We want to find the pressure at which Ti (P6/mmm) has a c-axis product of resistivity and mean free path of 12.824 ×10⁻¹⁶ Ω m², within 0.200 ×10⁻¹⁶ Ω m². The runs are done with PBE, using VASP 6.6.1. We should keep in mind that runs can only be made at the following settings: 0, 3, 6 and 12 GPa.

At 3 GPa, the starting point, the result is 15.593 ×10⁻¹⁶ Ω m². We are too high, but one run does not show which direction lowers the value. A second run at 0 GPa gives 17.148 ×10⁻¹⁶ Ω m². A linear estimate from the last two runs puts the target at roughly 8.3 GPa. The nearest setting is 6 GPa, which gives 14.085 ×10⁻¹⁶ Ω m². Since the change went the right way but not far enough, the next run is at 12 GPa. It gives 12.740 ×10⁻¹⁶ Ω m². That meets the tolerance, and we can stop after four runs. For exactly 12.824 ×10⁻¹⁶ Ω m², interpolation between the runs gives a setting of about 11.63 GPa.